A step-by-step search among crystals of space group F-43m for a target Young's modulus

Here is our question. Which of 11 crystals of space group F-43m has a Young's modulus of 243 GPa, within 4 GPa? We calculate the Young's modulus for one candidate at a time, using rigid-ion Morse in LAMMPS 22 Jul 2025. Earlier calculations give the mean nearest-neighbour distance of each candidate. The table below lists these values.

```
candidate   mean nearest-neighbour distance (Å)
ZnCr4CoO8                                  1.98
BaSrTiSnO6                                 2.16
Mg4TiSnO8                                  1.92
TiZn4SiO8                                  1.81
BaSrZrSnO6                                 2.23
BaSrZrTiO6                                 2.16
SiGeO4                                     1.63
TiNi4SiO8                                  1.81
CaCr4CoO8                                  2.03
MgZnAl4O8                                  1.91
CaMgCr4O8                                  2.03
```

Earlier results for crystals of space group F-43m show a trend. Those with a larger mean nearest-neighbour distance mostly have a higher Young's modulus. We use this to guide our choice. The first candidate is SiGeO4. Its Young's modulus comes out as 111 GPa. The value lies below the target. The next candidate should have a larger mean nearest-neighbour distance. BaSrTiSnO6 has 2.16 Å, and it gives 229 GPa. A linear estimate from the last two results places the target near a mean nearest-neighbour distance of 2.22 Å. The closest remaining candidate is BaSrZrSnO6, at 2.23 Å, giving 241 GPa. So this crystal matches the target of 243 GPa. We can stop the search now.